Which of the crystals of space group Cc has the wanted band gap

This search runs through 9 crystals of space group Cc, one calculation at a time, until one has a band gap of 6.7 eV, within 0.1 eV. All calculations use PBEsol in VASP 6.6.1.

For each of the candidates, the mean nearest-neighbour distance is known from previous calculations:

| candidate | mean nearest-neighbour distance (Å) |
|---|---|
| Cu2GeS3 | 2.24 |
| SiCO4 | 1.42 |
| BaPCl | 2.54 |
| Cu2SiS3 | 2.17 |
| MgZn3Hg2Se6 | 2.49 |
| Zn4SnS6 | 2.36 |
| ScBiO3 | 2.11 |
| Cu2SnS3 | 2.29 |
| Si5GeP8 | 2.25 |

The choice of candidates is guided by what earlier results show for crystals of space group Cc: a larger mean nearest-neighbour distance usually comes with a smaller band gap.

The calculation for Cu2GeS3, the first candidate, gives 0.2 eV. The result is below the target. Turning to a crystal with a smaller mean nearest-neighbour distance, we pick SiCO4 (1.42 Å) and get 6.7 eV. That result lies within the tolerance, which makes this crystal the one being sought. The search ends after two runs.